Selecting the thickness of a film with (001) faces for a given minimum direct gap in BeO (P4_2/mnm)

The aim is to determine the thickness of a film with (001) faces at which the minimum direct gap of BeO (P4_2/mnm) reaches 6.057 eV to within 0.007 eV. The question is addressed through calculations with WC in GPAW with local orbitals. Prior to these calculations, the crystal structures were relaxed with r2SCAN. Runs were possible at 5.4, 8.1, 10.8 and 13.4 Å only, and the discussion below is confined to these settings.

A first run is made at 13.4 Å, yielding 6.077 eV. An extreme setting was chosen for the first run, and the result exceeds the target. Consequently the search is confined to one side of the range. The next run, at 10.8 Å, returns 6.059 eV. This is sufficiently close to the target value of 6.057 eV, and the search ends here.